The goal is a crystal with a volume per atom of 35.653 Å³, within 0.900 Å³, from a pool of 13 crystals that contain indium. Calculations with AM05, run in SIESTA, check the candidates one by one. We already have the mean atomic mass of each crystal, as listed here.

| candidate | structure | mean atomic mass (u) |
|---|---|---|
| GaIn3AsP3 | Pmm2 | 72.8 |
| InCu2 | P6_3/mmc | 80.6 |
| Al2GaInTe2Se2 | C2 | 81.5 |
| AlInAs2 | R3m | 72.9 |
| Sc2AlInN4 | Cm | 36.0 |
| InF3 | R-3c | 43.0 |
| HfInCu2 | Heusler | 105.1 |
| AlGaIn4N6 | P3 | 53.3 |
| In4Sb3P | P-43m | 106.9 |
| InBSb2 | Cm | 92.3 |
| LuAl2InO6 | R3 | 44.0 |
| InSb | wurtzite | 118.3 |
| ZnIn2O4 | spinel | 51.3 |

The search is guided by earlier results for crystals that contain indium, in which a higher mean atomic mass usually came with a larger volume per atom.

1. For AlGaIn4N6, the first candidate, the result is 14.060 Å³.
2. The value falls short, which calls for a higher mean atomic mass. Next comes InSb, with 118.3 u, and it yields 35.404 Å³.

That matches the target of 35.653 Å³ within the tolerance, so the search ends with this crystal.